# Screening crystals that contain caesium for a target band gap

Calculations with HSE06 in VASP 6.6.1 were made, one candidate at a time, to find which of 13 crystals that contain caesium reached a band gap of 9.1 eV, within 0.2 eV. Before these calculations, the structures had been relaxed using PBE.

Each candidate's mean atomic mass was available in advance and is shown in the table below.

| candidate | structure | mean atomic mass (u) |
|---|---|---|
| Cs2ScAgCl6 | Fm-3m | 63.13 |
| CsAlBr4 | Pnma | 79.92 |
| Cs2BaHfS4 | P-3m1 | 88.73 |
| Cs6Cl4O | R-3c | 86.84 |
| Cs2CrAgCl6 | P-3m1 | 63.84 |
| CsRbHgPdI6 | P4/nmm | 128.68 |
| Cs2SiF6 | Fm-3m | 45.32 |
| CsFeTe2 | C2/c | 110.99 |
| CsReO4 | I4_1/amd | 63.85 |
| CsK3Cl4 | Pm-3m | 49.00 |
| Cs2ScInF6 | Fm-3m | 53.96 |
| Cs2TiCl6 | Fm-3m | 58.49 |
| CsMgCl3 | P6_3/mmc | 52.71 |

For crystals that contain caesium, a higher mean atomic mass had mostly coincided with a smaller band gap in earlier results, so candidates were selected with this in mind. The first candidate was Cs2CrAgCl6, whose band gap came out as 3.1 eV. The result was too low. A candidate with a lower mean atomic mass was therefore chosen, Cs2SiF6 at 45.32 u, and it gave 9.0 eV. This was the crystal that had been sought, and the search ended there.